# Looking through crystals of two elements for a wanted band gap

The task is to pick out, from 9 crystals of two elements, a crystal whose band gap is 1.0 eV within 0.2 eV. Candidates are run one after another with HSE06 in VASP.

From previous calculations, the formation energy of each candidate is as follows.

| candidate | structure | formation energy (eV/atom) |
|---|---|---|
| HfS2 | Pca2_1 | −1.5905 |
| InSb | zinc blende | −0.2304 |
| CdS | P4_2/mnm | −0.7136 |
| BeO | P4_2/mnm | −2.8912 |
| SnS2 | I-42d | −0.3632 |
| LiN3 | C2/m | −0.0914 |
| Na3P | ReO3 type | −0.2616 |
| SnS2 | Fd-3m | −0.4074 |
| CaBr2 | fluorite | −2.1884 |

For crystals of two elements, a higher formation energy has mostly gone with a smaller band gap in earlier results. This guides the choice here.

Started with CdS. Its band gap comes out at 2.3 eV.

That is above the target. Moved to a higher formation energy with InSb, at −0.2304 eV/atom. Result: 0.3 eV.

A straight line through the last two results puts the target at a formation energy of about −0.3995 eV/atom. Nearest of those left is SnS2 (Fd-3m), at −0.4074 eV/atom, and it gives 2.2 eV.

Linear estimate from the last two results: target near a formation energy of −0.2956 eV/atom. Closest remaining candidate is Na3P (−0.2616 eV/atom). Result: 0.9 eV.

This is the crystal sought (target 1.0 eV). Search stopped after four runs.